We look for a crystal among 12 crystals that contain lanthanum with an elastic constant C44 of 134 GPa, to within 2 GPa. Each candidate is calculated separately, using SevenNet-l3i5 in SevenNet 0.13.0. Earlier calculations have already provided the mean nearest-neighbour distance of these candidates. They are listed here.

```json
[
  {"candidate": "LaSe", "structure": "rock salt", "mean nearest-neighbour distance (Å)": 3.052},
  {"candidate": "LaSc2BiO6", "structure": "P3m1", "mean nearest-neighbour distance (Å)": 2.213},
  {"candidate": "Ca3La3Pb2", "structure": "R-3m", "mean nearest-neighbour distance (Å)": 3.588},
  {"candidate": "La2AlBiO6", "structure": "R-3", "mean nearest-neighbour distance (Å)": 2.083},
  {"candidate": "KLaTa2O6", "structure": "P4/mmm", "mean nearest-neighbour distance (Å)": 2.188},
  {"candidate": "La3ZrO", "structure": "Pm-3m", "mean nearest-neighbour distance (Å)": 2.752},
  {"candidate": "KLaIrO4", "structure": "I4mm", "mean nearest-neighbour distance (Å)": 2.139},
  {"candidate": "LiLaTa2O6", "structure": "P4/mmm", "mean nearest-neighbour distance (Å)": 2.172},
  {"candidate": "LaB6", "structure": "Pm-3m", "mean nearest-neighbour distance (Å)": 1.858},
  {"candidate": "LaYAl2O6", "structure": "P4/mmm", "mean nearest-neighbour distance (Å)": 2.036},
  {"candidate": "NaLaTa2O6", "structure": "P4/mmm", "mean nearest-neighbour distance (Å)": 2.176},
  {"candidate": "LaAlSe3", "structure": "cubic perovskite", "mean nearest-neighbour distance (Å)": 2.670}
]
```

Among crystals that contain lanthanum, a larger mean nearest-neighbour distance has mostly gone with a lower elastic constant C44 in earlier results, and the search uses this to choose the next candidate.

For the first candidate, NaLaTa2O6, the calculation gives 31 GPa.

Since the value is too low, we pick LaYAl2O6, whose mean nearest-neighbour distance is smaller at 2.036 Å. The calculation gives 135 GPa.

Its result is within the tolerance, so the search stops here with this crystal as the answer.